Finding the share of Fe replaced by Ru at which MnFeAs (P-62m) reaches a target lattice parameter c

We look for the share of Fe replaced by Ru that brings the lattice parameter c of MnFeAs (P-62m) to 3.45 Å (tolerance 0.01 Å), calculating with SevenNet-l3i5 in SevenNet. The choice is limited to 0, 33.3, 66.7 and 100 %. Settings in between can't be run.

Run one is at 100 % and yields 3.61 Å. We started at the end of the range, and the result came out too high. That leaves settings on one side only. Next is 66.7 %, which gives 3.59 Å. Closer, but not there yet. We continue to 33.3 % and get 3.52 Å. The direction is right but the step was too short. Going further, to 0 %, gives 3.45 Å. That is within the tolerance, so the search stops here.